For SiGe9 (R3m), the biaxial strain in the (0001) plane is varied until the calculated volume per atom equals 22.012 Å³ within 0.030 Å³. All runs use r2SCAN in VASP 6.6.1. Only the following settings can be evaluated: -1.5, -1, -0.5 and 0 %.

The first run, at -0.5 %, gives 22.399 Å³. The value so far is too high. Since stretching a crystal usually gives it more volume, the next run uses -1.5 %, which gives 22.033 Å³. This satisfies the tolerance, and the search is concluded.